We're looking among 10 crystals of space group P-3m1 that contain nitrogen for one with a density of 8.4 g/cm³, give or take 0.2 g/cm³. Each candidate is calculated with PBEsol in Quantum ESPRESSO, one after the other.

The table gives the mean atomic mass for each candidate, which we have already.

```
candidate  mean atomic mass (u)
Ba2HN                     72.42
Sc2BN3                    23.79
Ti4Sn2CN                  56.86
TiV2MoN4                  37.72
Y2InN3                    55.78
Sc2GaN3                   33.61
Li6I3N                    43.63
Nb3CN2                    53.12
Zr4Sn2CN                  78.54
Hf4Sn2CN                 122.17
```

Among crystals of space group P-3m1 that contain nitrogen, a higher mean atomic mass has mostly gone with a higher density in earlier results, so we can use the mean atomic mass as a guide.

First we calculate TiV2MoN4. The result is 7.0 g/cm³. The result is below the target, so we pick a crystal with a higher mean atomic mass, namely Nb3CN2 at 53.12 u, and get 8.3 g/cm³. This result falls within the tolerance, which makes this crystal the one being looked for.